### Matching a wanted maximum zone-centre phonon frequency without LO shift within crystals that contain vanadium

Which of these 11 crystals that contain vanadium has a maximum zone-centre phonon frequency without LO shift of 402.31 cm⁻¹, within 20.00 cm⁻¹? We calculate the maximum zone-centre phonon frequency without LO shift one candidate at a time with PET-OMAD-S in UPET.

Here is the volume per atom of each candidate, as found in earlier calculations.

```json
[
  {"candidate": "VWN (P4/nmm)", "volume per atom (Å³)": 10.87},
  {"candidate": "V2SiC (P4/mmm)", "volume per atom (Å³)": 11.44},
  {"candidate": "Sr2ScVO6 (P4/mmm)", "volume per atom (Å³)": 12.19},
  {"candidate": "YVSe4 (I4_1/amd)", "volume per atom (Å³)": 26.90},
  {"candidate": "ZrNbV4 (Cm)", "volume per atom (Å³)": 15.27},
  {"candidate": "Ta2Nb2VN5 (Imm2)", "volume per atom (Å³)": 10.16},
  {"candidate": "HfTi2VSi4 (Pmmm)", "volume per atom (Å³)": 14.61},
  {"candidate": "VPbS2 (P6_3/mmc)", "volume per atom (Å³)": 19.41},
  {"candidate": "HfTiVN3 (P-3m1)", "volume per atom (Å³)": 9.70},
  {"candidate": "Mg2VInO6 (Cc)", "volume per atom (Å³)": 11.89},
  {"candidate": "Hf2VCN2 (P3m1)", "volume per atom (Å³)": 10.64}
]
```

Among crystals that contain vanadium, a larger volume per atom has mostly gone with a lower maximum zone-centre phonon frequency without LO shift in earlier results. That guides which candidate we try.

Starting with Hf2VCN2, we get 642.43 cm⁻¹. Too high, which points to a larger volume per atom. VPbS2, at 19.41 Å³, gives 450.91 cm⁻¹. That is too high, so the next pick has a larger volume per atom: YVSe4, at 26.90 Å³. It gives 384.54 cm⁻¹. That is close enough to 402.31 cm⁻¹. This crystal is the answer, and the search took three runs.